## Pressure as a means of setting the mean nearest-neighbour distance of InAlN2 (P3m1)

Using UPET with PET-OMat-S, we determine the pressure at which the mean nearest-neighbour distance of InAlN2 (P3m1) comes to 1.950 Å, allowing a tolerance of 0.001 Å. Runs are limited to 0, 1.5, 3, 4.5 and 6 GPa, and no intermediate settings are available.

Starting at 0 GPa, we obtain 1.967 Å. Physically, pressure usually brings the atoms closer together. As the value so far is too high, the next run was made with 1.5 GPa, which yields 1.961 Å. A linear estimate from the last two results places the target near 4.3 GPa. We therefore run at 4.5 GPa, the closest available setting, and obtain 1.950 Å. With this, the target of 1.950 Å is met within the tolerance, and the search stops here.